The aim is to find, among 8 crystals of space group P4/nmm, one whose band gap is 3.431 eV within 0.100 eV. Candidates are done one at a time, with revTPSS in VASP. The geometries come from an earlier relaxation with PBEsol.

The mean atomic mass of each candidate is listed below. These values are already known.

```
candidate  mean atomic mass (u)
BaHCl                     57.93
LaCuSeO                   74.36
LaAgSb2                  122.58
InBiTeO                  116.85
Li2ZrSiO5                 23.69
Li2TiSiO5                 18.87
LaAuSb2                  144.85
SnPbTe2                  145.28
```

Earlier results on crystals of space group P4/nmm give a trend. Where the mean atomic mass is higher, the band gap is mostly smaller. The choice of candidate follows it.

SnPbTe2 goes first and gives 0.298 eV. The result is below the target, so a crystal with a lower mean atomic mass comes next. This is BaHCl, with 57.93 u. Its result is 3.483 eV. BaHCl meets the target with 3.483 eV. That took two runs.